# Searching crystals that contain hafnium for a chosen bulk modulus

Which of 10 crystals that contain hafnium has a bulk modulus of 274.5 GPa, within 7.0 GPa? The bulk modulus is calculated with PET-OMAD-S in UPET 0.3.1, one candidate at a time. Each candidate's formation energy is already known from past calculations. The table gathers them in one place.

| candidate | structure | formation energy (eV/atom) |
|---|---|---|
| HfTiN2 | P4/mmm | -1.92 |
| HfPdPb | half-Heusler | -0.47 |
| BaHfInSi2 | Cmmm | -0.30 |
| HfTaVC2 | R3m | -0.61 |
| Hf2Cu | I4/mmm | -0.16 |
| Hf6CN3 | Pm | -1.45 |
| HfNbSi4 | F222 | -0.63 |
| HfV2B6 | R-3m | -0.82 |
| HfTaVC3 | P3m1 | -0.73 |
| Hf2Ru3MoSi3 | Amm2 | -0.79 |

In earlier results for crystals that contain hafnium, those with a higher formation energy mostly had a lower bulk modulus. This rule shapes which candidate comes next.

1. The search opens with HfPdPb. Its bulk modulus is 111.8 GPa.
2. This is below the target. A candidate with a lower formation energy should help, and Hf6CN3 has one, at -1.45 eV/atom. Its result is 188.4 GPa.
3. The result is too low. The next pick is HfTiN2, with a lower formation energy of -1.92 eV/atom. It returns 275.0 GPa.

This crystal matches 274.5 GPa closely enough. The search is over.